**Choosing the pressure that gives K2S (antifluorite) a wanted Debye temperature**

This search concerns K2S (antifluorite) and its Debye temperature. The target is 216 K, with a tolerance of 2 K. The setting to vary is the pressure, and the runs use PBEsol in Quantum ESPRESSO. Calculations are available only at 0, 2, 4, 6 and 8 GPa.

We begin with a run at 2 GPa. This gives 240 K. This is too high. With one run, the right direction is unknown. The second run uses 6 GPa. Its result is 216 K. The result lies within the tolerance. The search took two runs in total.